# The strain along [0001] under uniaxial stress needed for a given mean nearest-neighbour distance of AlInAs2 (P3m1)

At which strain along [0001] under uniaxial stress does the mean nearest-neighbour distance of AlInAs2 (P3m1) reach 2.5350 Å, within 0.0020 Å? Calculations with PBEsol in VASP answer the question. Calculations are available only at 0, +1.2, +2.4 and +3.6 %.

Starting at +1.2 %, the result is 2.5201 Å. So far the value is too low. It is known that stretching a crystal usually moves its atoms apart, and this points to +2.4 % as the next setting. The calculation there gives 2.5298 Å. By a linear estimate from the last two runs, the target lies at about +3.0 %. The closest setting that can be used is +3.6 %, and it gives 2.5395 Å. No available setting meets the target of 2.5350 Å. Its value lies between the results for the neighbouring settings +2.4 % and +3.6 %, but both miss the tolerance. The nearest is +3.6 %, at 2.5395 Å, and a linear interpolation places the target at about +3.0 %.

The following table gives every run mentioned above, listed in the order they were made.

\begin{tabular}{lr}
\hline
strain (\%) & mean nearest-neighbour distance (Å) \\
\hline
1.2 & 2.5201 \\
2.4 & 2.5298 \\
3.6 & 2.5395 \\
\hline
\end{tabular}